My aim was to find the biaxial strain in the (010) plane for which the volume per atom of TiTaCo2Ru2 (Imm2) comes to 13.410 Å³ with an accuracy of 0.020 Å³. I did this with SevenNet-l3i5 in SevenNet. Runs were possible only at -4.5, -3, -1.5 and 0 %, so I had to choose from these values.

For a starting point I chose 0 %. This gave 13.868 Å³.

Because stretching a crystal usually gives it more volume, and my value was too high, I tried -1.5 % next and obtained 13.703 Å³.

A straight line through the last two runs reaches the target at about -4.2 %. The nearest setting I could use was -4.5 %, and it gave 13.400 Å³.

That is close enough to the target of 13.410 Å³, and the search ended after three runs.